The task was to find the number of layers at which the band gap of WS2 (P6_3/mmc) reached 1.204 eV, within 0.040 eV. This was answered with calculations using rev-vdW-DF2 in Quantum ESPRESSO 7.5. Runs were limited to 1, 2, 3 and 5 layers, and the answer was sought among these settings only.

Starting at 1 layer, the calculation returned 1.884 eV. The opening run sat at one end of the range of settings, and its result was too high. That left settings on one side only, and the run at 2 layers that followed gave 1.409 eV. Going further in the same direction, we ran the calculation at 3 layers and obtained 1.199 eV. With this result inside the tolerance, the search was complete after three runs.

All runs made so far are collected in the following table in the order they were carried out.

\begin{tabular}{lr}
\hline
layers & band gap (eV) \\
\hline
1 & 1.884 \\
2 & 1.409 \\
3 & 1.199 \\
\hline
\end{tabular}